Target: a minimum direct gap of 4.40 eV ± 0.01 eV for MoO3 (P2_1/m). The setting varied is strain along [010] under uniaxial stress, and each run is an HSE06@PBE calculation in GPAW. All structures were relaxed with rVV10 in an earlier step, and were not relaxed again for these calculations. The available settings are limited to -0.8, 0, +0.8 and +1.6 %.

At 0 %, the starting point, the result is 4.35 eV.

The result is under the target, but one run alone gives no direction. At -0.8 %, the value is 4.40 eV.

The value is accepted, being within the tolerance, and the search ends.